**Tuning the minimum direct gap of MgCd5S6 (Cm) by biaxial strain in the (010) plane**

Target: minimum direct gap of 1.839 eV for MgCd5S6 (Cm), within 0.006 eV. Setting to vary: biaxial strain in the (010) plane. Calculations with r2SCAN+rVV10 in the unnamed code. The available settings are -3.6, -2.4, -1.2 and 0 %. Nothing in between can be run.

Initial setting -3.6 %. Got 1.772 eV.

Too low at the first run, which sat at the edge of the settings. So we can only go one way. The next run uses -2.4 %. Result: 1.821 eV.

Good direction. Not enough. Tried -1.2 %: 1.852 eV.

-2.4 % and -1.2 % are neighbours, and the target of 1.839 eV falls between their results. Neither is close enough. The search ends without a match. Best is -1.2 %, at 1.852 eV. Linear interpolation gives about -1.7 % for the target.

Table of runs, in order:

| strain (%) | minimum direct gap (eV) |
|---|---|
| -3.6 | 1.772 |
| -2.4 | 1.821 |
| -1.2 | 1.852 |